**Which of the crystals of space group P-3m1 that contain platinum has the wanted minimum optical phonon frequency**

This search goes through 12 crystals of space group P-3m1 that contain platinum to find a minimum optical phonon frequency of 44.0 cm⁻¹, within 2.0 cm⁻¹. We calculate the minimum optical phonon frequency with SevenNet-l3i5 in SevenNet for one crystal at a time. The table below lists the volume per atom of every candidate, taken from earlier calculations.

| candidate | volume per atom (Å³) |
|---|---|
| Pt2Si3 | 15.9 |
| Cs4PtRhF12 | 20.1 |
| CoPt2Si6 | 14.8 |
| Cs4PtRuF12 | 20.1 |
| Al3CuPt | 15.7 |
| MnCo9Pt2 | 11.6 |
| FePt5 | 14.8 |
| MnNi9Pt2 | 11.8 |
| Cs4NbPtF12 | 21.9 |
| MnPd9Pt2 | 15.3 |
| Cs4PtIrF12 | 20.1 |
| Rb2ZnPtCl6 | 26.9 |

Among crystals of space group P-3m1 that contain platinum, a larger volume per atom mostly goes with a lower minimum optical phonon frequency, as earlier results show. The search uses this to choose its candidates. For Pt2Si3, the first candidate, the calculated minimum optical phonon frequency is 25.2 cm⁻¹. Since the value is too low, we choose MnCo9Pt2, with a smaller volume per atom of 11.6 Å³. The calculation gives 43.0 cm⁻¹. That matches the target of 44.0 cm⁻¹, and the search stops after two runs.